This brief seeks the biaxial strain in the (111) plane that brings the Fermi velocity of GaCo (CsCl type) to 2.667 ×10⁵ m/s within 0.005 ×10⁵ m/s, using PBEsol in GPAW. The crystal structures had been relaxed beforehand with r2SCAN. The available settings are limited to -1.5, -0.75, 0, +0.75 and +1.5 %.

Starting at 0 % gives 2.645 ×10⁵ m/s. This lies below the target, and one point gives no direction. A second run at +1.5 % returns 2.585 ×10⁵ m/s.

A linear estimate from the last two runs puts the target near -0.55 %. The closest setting available, -0.75 %, gives 2.666 ×10⁵ m/s. This is within the tolerance, so the search ends.